## Finding which of the crystals of space group I4/mmm that contain sulfur reach a wanted volume per atom

The aim is to find which of 14 crystals of space group I4/mmm that contain sulfur has a volume per atom of 32.5 Å³, within 0.4 Å³. The volume per atom is calculated for one candidate at a time, with vdW-DF-C09 in SIESTA. The following table lists the mean atomic mass, which is known for every candidate.

```
candidate	mean atomic mass (u)
CdGe4S5	56
Ge5Te4S	91
Ba2Fe2S2OF2	56
Cd5Te4S	110
ZnGe4S5	52
CaGe4S5	49
Ca2Fe2S2OF2	34
Ge4PbS5	66
W2S5O	68
Pb5Te4S	158
Sr2Fe2S2OF2	45
CdSn4S5	75
HgGe4S5	65
Mg5Te4S	66
```

Among crystals of space group I4/mmm that contain sulfur, a higher mean atomic mass mostly goes with a larger volume per atom, as earlier results show. The search uses this to choose the next candidate.

The first candidate is Mg5Te4S. Its volume per atom comes out as 24.7 Å³. Since the result is too low, Cd5Te4S is chosen next for its higher mean atomic mass of 110 u. It yields 26.1 Å³. Being below the target, this calls for a candidate with a higher mean atomic mass. Pb5Te4S, at 158 u, gives 32.5 Å³. This crystal is therefore the one that was sought.